For ZnSiO3 (Ibam), we want a Debye temperature of 434 K (within 4 K) and ask which share of Zn replaced by Mg gives it. Calculations with SevenNet-0 in SevenNet were used to find out. The runs were limited to 25, 50, 75 and 100 %, so no other settings were available to us.

The run at 75 % comes out at 485 K. Since this is too high and we do not yet know which way the value changes, we also ran 100 %, which gives 519 K. The direction was wrong. On the other side, at 50 %, the result is 466 K. A straight line through the last two runs reaches the target at about 20 %. The nearest setting we can use is 25 %, and it gives 435 K. We stopped here, since this result is within the tolerance. In total the search took four runs.